The question here is at which pressure the lattice parameter c of AlGaIn2S6 (P-6m2) reaches 15.4330 Å, within 0.0050 Å, and we answer it with PBE calculations in VASP 6.6.1. Only the settings 0, 0.5, 1 and 1.5 GPa are available for runs, so the search is limited to these.

The first run, at 0.5 GPa, gives 15.4675 Å. Our current value is too high. Physics points the way here: pressure usually shortens the lattice parameters. Following that, we moved to 1 GPa and obtained 15.4341 Å. That is close enough to the target of 15.4330 Å, and no further runs are needed.